We look for the strain along [0001] under uniaxial stress at which AlB2P3 (P3m1) has a mean nearest-neighbour distance of 2.0227 Å. A result within 0.0008 Å of this counts as a match. All runs use PET-OMAD-S in UPET. The settings available to us are limited to -1, -0.5, 0, +0.5 and +1 %, so the search has to stay within these values.

The first run, at +1 %, gives 2.0318 Å. The value so far is too high. We know that stretching a crystal usually moves its atoms apart, so the next setting should lie on the side this points to. We try +0.5 %, which gives 2.0275 Å.

A straight line through the last two runs reaches the target at about −0.06 %. The nearest setting available is 0 %, and it gives 2.0231 Å. That result lies within the tolerance, and we can stop here. The search took three runs.